We want to find the pressure at which Zr2CS (P6_3/mmc) has a mean nearest-neighbour distance of 2.3844 Å, to within 0.0010 Å. The calculations use PBEsol in Quantum ESPRESSO 7.5. Only the settings 0, 2.5, 5 and 7.5 GPa can actually be computed here.

Starting at 0 GPa, we obtain 2.3944 Å. The current value is too high. From physics, pressure usually brings the atoms closer together, so the search moves on to 2.5 GPa. The result is 2.3845 Å. That is within the tolerance, so the search ends here after two runs.